# Identifying a crystal with the required work function among films that contain germanium

From a set of 14 films that contain germanium, a crystal with a work function of 3.82 eV is sought, with a tolerance of 0.04 eV. The work function is computed for one candidate at a time using PBEsol in the unnamed plane-wave code. The following table gives the mean nearest-neighbour distance of each candidate, taken from previous calculations.

```
candidate,crystal structure,film,mean nearest-neighbour distance (Å)
CoNiRuGe6(110),Imm2,6.6 Å,2.4191
CoGe(100),C2/m,11.4 Å,2.3409
Li4MgHg2Ge(11-20),R3m,9.1 Å,2.6965
Cu2GeS3(010),Imm2,16.5 Å,2.2163
W2Si3Ge(010),Cmmm,4.0 Å,2.5090
Zr6GeBi2(10-10),P-62m,19.8 Å,2.8295
NiPdGe2(100),–,"9 Å, Ni at the surface",2.3745
Zr2TaGe2(101),P4/mbm,9.9 Å,2.6379
Ti2SiGe(010),C2/m,5.4 Å,2.6185
Si2GeSnC2(100),Imm2,7.8 Å,2.0088
HfTiSi3Ge(100),–,"9 Å, Ge at the surface",2.5608
ZrPtGe2(010),Pmn2_1,6.2 Å,2.5954
Ti2MoGe2(100),P4/mbm,13.2 Å,2.5478
W3Si5Ge(100),Fmm2,9.1 Å,2.5227
```

Earlier results for films that contain germanium show that those with a larger mean nearest-neighbour distance mostly have a smaller work function. This relation is used to guide the choice of candidates.

The first candidate is Ti2SiGe(010), whose work function comes out as 4.12 eV. As the result is too high, a candidate with a larger mean nearest-neighbour distance is taken next. For Zr6GeBi2(10-10) (2.8295 Å), the calculation gives 3.80 eV. With this result the search is complete after two runs. The crystal matches 3.82 eV within the tolerance.